Candidates: 8 crystals of the Cu3Au type that contain indium. The longitudinal speed of sound of each is calculated in turn with PBEsol in VASP 6.6.1 until one reaches 3.175 km/s within 0.050 km/s. Known mean nearest-neighbour distances of the candidates, from earlier calculations, are as follows.

| candidate | mean nearest-neighbour distance (Å) |
|---|---|
| InPt3 | 2.824 |
| ScIn3 | 3.151 |
| InAg3 | 2.927 |
| InAu3 | 2.938 |
| LaIn3 | 3.327 |
| InCu3 | 2.683 |
| Mg3In | 3.148 |
| La3In | 3.514 |

Earlier results for crystals of the Cu3Au type that contain indium show that a larger mean nearest-neighbour distance mostly goes with a lower longitudinal speed of sound. This guides the choice among crystals of the Cu3Au type that contain indium.

1. First run: Mg3In, giving 4.473 km/s.
2. The result is above the target, so the next candidate has a larger mean nearest-neighbour distance: La3In, at 3.514 Å. It gives 3.156 km/s.

This crystal meets the target of 3.175 km/s within tolerance. The search ends after two runs.